LDA calculations in CP2K are used to find at which biaxial strain in the (010) plane the minimum direct gap of Sc2AlGaSiO8 (Cm) equals 3.706 eV, within 0.010 eV. Relaxation of the structures had been done with PBEsol in advance. Calculations can be carried out only at the following settings: -1, 0, +1 and +2 %.

Starting at 0 %, the result is 3.637 eV. To find the direction, a second run is made at +2 %, because the first value is too low. The result is 3.498 eV.

A straight line through the last two runs reaches the target at about -1.0 %. The nearest available setting is -1 %, which gives 3.701 eV. The search is complete, since this value is within the tolerance.